Using PBEsol in VASP, we search for the share of Pb replaced by Hf at which the volume per atom of Si3Pb3N8 (C2) equals 11.839 Å³ within 0.070 Å³. Calculations can be run at 0, 33.3, 66.7 and 100 % and at no other settings.

Run 1 at 0 % gives 12.945 Å³. Result of the first run: too high, at the end of the range of settings. The search therefore continues on the one remaining side, with 66.7 %, which gives 11.834 Å³. 11.834 Å³ at 66.7 % meets the target of 11.839 Å³. Total: two runs. An interpolation between the runs gives about 66.4 % for exactly 11.839 Å³.